Screening crystals of four elements for a set value of volume per atom

Goal: find which of 9 crystals of four elements has a volume per atom of 27.8 Å³, within 0.4 Å³. Candidates are calculated one at a time with PBEsol in VASP.

The mean atomic mass is available for all candidates:

```json
[
  {"candidate": "BaSrCrO3 (Imm2)", "mean atomic mass (u)": 54.16},
  {"candidate": "AlGa6InO12 (P1)", "mean atomic mass (u)": 37.61},
  {"candidate": "InNi2AuSb (P3m1)", "mean atomic mass (u)": 110.19},
  {"candidate": "Al12NiAgRh2 (I4/mmm)", "mean atomic mass (u)": 43.51},
  {"candidate": "La2ZrPbO6 (R-3)", "mean atomic mass (u)": 67.22},
  {"candidate": "KLi2CuO2 (I4mm)", "mean atomic mass (u)": 24.75},
  {"candidate": "SnSb2Te2Se2 (R-3m)", "mean atomic mass (u)": 110.77},
  {"candidate": "CaMg9FeCo (P-6m2)", "mean atomic mass (u)": 31.13},
  {"candidate": "Ti3VC2N2 (R3m)", "mean atomic mass (u)": 30.82}
]
```

Earlier results show that for crystals of four elements the mean atomic mass and the volume per atom mostly rise together: a higher mean atomic mass, a larger volume per atom. The choice follows this rule.

Starting with Al12NiAgRh2, we obtain a volume per atom of 15.0 Å³. The value falls short, so we choose a higher mean atomic mass. InNi2AuSb, with 110.19 u, gives 16.7 Å³. Below target. The next candidate, SnSb2Te2Se2, has a higher mean atomic mass of 110.77 u and gives 27.7 Å³. With the target, 27.8 Å³, met, this is the crystal sought. The search ends after three runs.